We want to find the pressure at which LiZnP (half-Heusler) has a density of 3.88 g/cm³, give or take 0.03 g/cm³. To find it, we run r2SCAN calculations in GPAW. The available settings are limited to 0, 4, 8 and 12 GPa.

Starting at 0 GPa, the result is 3.69 g/cm³. Our current value is too low, and pressure raises the density. The search therefore moves to 4 GPa, which gives 3.89 g/cm³. This lies within the tolerance around the target of 3.88 g/cm³, and the search stops after two runs.